Which strain along [010] under uniaxial stress gives KZr2BiO6 (Pmm2) a minimum direct gap of 3.21 eV, within 0.01 eV? Calculations with PBE in GPAW 26.7.0 settle this. The workflow accepts only 0, +1.2, +2.4 and +3.6 % as settings, so the answer has to come from this list.

At 0 %, the first calculation yields 3.35 eV.

We begin at the edge of the range and get a value that is too high. This leaves one direction open, so we continue with +2.4 % and obtain 3.24 eV.

A straight line through the last two points meets the target at roughly +3.1 %. At +3.6 %, the nearest setting, we get 3.19 eV.

The search ends without a match. The neighbouring settings +2.4 % and +3.6 % bracket 3.21 eV, yet both results miss the tolerance. +3.6 % comes closest at 3.19 eV, and linear interpolation between the two puts the target at about +3.1 %.